## Finding a target minimum direct gap among crystals of space group P3m1

Sought is a crystal among 15 crystals of space group P3m1 whose minimum direct gap is 1.403 eV (within 0.100 eV). Candidates are calculated one after the other with LAK, using VASP. The calculations were done on structures that had previously been relaxed with PBE.

For each candidate, the mean atomic mass is known beforehand. These values are listed here.

```
candidate  mean atomic mass (u)
ScGa2B3N6                 25.07
AlGa2N3                   34.74
GaInAs2                   83.60
Si3Ge5                    55.93
MgCdS2                    50.21
LaScO3                    46.37
Mg6Se5S                   47.73
Cd2TeSe                  107.85
LaAlO3                    42.78
Si3Ge                     39.22
LaScAl2O6                 33.38
ZrHfSnO6                  53.82
Si3Pb2C5                  55.87
LiInTeSe                  82.08
SnPb2SeS2                112.70
```

Previous calculations on crystals of space group P3m1 mostly show a smaller minimum direct gap for those with a higher mean atomic mass. The search was guided accordingly.

GaInAs2 is calculated first, and its minimum direct gap comes out as 0.201 eV. The result is below the target. Si3Ge5, whose mean atomic mass is lower (55.93 u), is calculated next, and 0.975 eV is obtained. Fitting a straight line to the last two results gives a mean atomic mass of about 40.63 u. So Si3Ge is next, at 39.22 u. Its result is 1.335 eV. Since the result lies within the tolerance of the target, the search among the crystals is ended here, after three runs.